This entry records the search for a crystal, among 11 crystals of space group R32, with a mean nearest-neighbour distance of 2.1498 Å, within 0.0400 Å. The mean nearest-neighbour distance is calculated with PBE in the unnamed plane-wave code, one candidate at a time.

The following table lists the candidates together with their mean atomic mass, which is already known.

| candidate | mean atomic mass (u) |
|---|---|
| GaIn3O6 | 51.0 |
| KBe2BO3F2 | 17.1 |
| RbBe2BO3F2 | 22.3 |
| Zr3Mn3Bi2 | 107.1 |
| SrGeSe3 | 79.4 |
| Zr3TeS2 | 77.6 |
| YAl2BiO6 | 44.8 |
| CsBe2BO3F2 | 27.5 |
| ScAl2BiO6 | 40.4 |
| NaBe2BO3F2 | 15.3 |
| Sc4S3O3 | 32.4 |

In earlier results for crystals of space group R32, those with a higher mean atomic mass have, for the most part, a larger mean nearest-neighbour distance. The selection of candidates takes this into account.

ScAl2BiO6 is taken as the starting candidate, and its mean nearest-neighbour distance is found to be 1.9733 Å. Too low. The search turns to GaIn3O6, whose mean atomic mass of 51.0 u is higher, and finds 2.1034 Å. This lies below the target. With its higher mean atomic mass of 79.4 u, SrGeSe3 is calculated next and gives 2.7130 Å. With the value too high, Zr3TeS2 is chosen next for its lower mean atomic mass of 77.6 u. The calculation returns 2.7015 Å. The search ends here without a match. Judging by the results obtained so far and by the rule that guided the search, the crystal sought should have a mean atomic mass between 51.0 u and 77.6 u, yet none of the candidates not yet computed falls within that interval. The closest value found was that of GaIn3O6, at 2.1034 Å.